Our candidates are 12 crystals with the cubic Laves structure. The goal is a density of 1.556 g/cm³, within 0.200 g/cm³. Each calculation uses PBE in VASP 6.6.1 and covers one crystal. Each candidate comes with a known mean atomic mass, listed here:

```
candidate  mean atomic mass (u)
V2Co                         54
In2Fe                        95
K2Ta                         86
NaBe2                        14
Na2Sc                        30
Ga2I                         89
Cd2I                        117
Zn2Al                        53
CdGe2                        86
Ga2Cd                        84
Si2Se                        45
Ga2Mo                        78
```

To choose, we use what earlier results show for crystals with the cubic Laves structure. Those with a higher mean atomic mass mostly have a higher density as well.

We begin with Ga2Mo and get 8.640 g/cm³. The result is too high. We move to a lower mean atomic mass and take NaBe2 (14 u). It gives 1.670 g/cm³. It meets the target within the tolerance. We have found our crystal.